### Which of the sulfur-doped crystals that contain arsenic meets the change in volume per atom requirement

Which of 9 sulfur-doped crystals that contain arsenic has a change in volume per atom of -1.05 %, within 0.03 %? To answer this, the change in volume per atom is calculated with SevenNet-l3i5 in SevenNet for one candidate after another.

From earlier calculations, the distance to the site's neighbours is already known for each candidate. The values are as follows.

```
candidate,crystal structure,defect,mean distance to neighbours (Å)
In2AsN,P3m1,"S-doped, cell of 36 atoms",2.691
Al4In4AsP7,P2,"S-doped, cell of 32 atoms",2.550
In2SbAs,I-42d,"S-doped, cell of 32 atoms",2.722
Al2SbAs,P-4m2,"S-doped, cell of 32 atoms",2.490
B3SbAs2,Cm,"S-doped, cell of 36 atoms",2.090
Al4In4SbAs7,Pm,"S-doped, cell of 32 atoms",2.630
Ga2SbAs,Pmm2,"S-doped, cell of 24 atoms",2.530
Ga3As2P,Cm,"S-doped, cell of 24 atoms",2.512
Ge3As4,P31c,"S-doped, cell of 28 atoms",2.458
```

Earlier results for sulfur-doped crystals that contain arsenic show that those with a larger distance to the site's neighbours mostly have a larger change in volume per atom. This guides the choice of candidates.

The first candidate is S-doped Ga3As2P, and its change in volume per atom comes out at -0.38 %. Since the value is too high, the next choice is S-doped Ge3As4, with a smaller distance to the site's neighbours of 2.458 Å. The result is -0.56 %. That is too high. A candidate with a smaller distance to the site's neighbours is needed, so S-doped B3SbAs2 (2.090 Å) comes next and gives -1.03 %. The result lies within the tolerance, which makes this the crystal the search set out to find.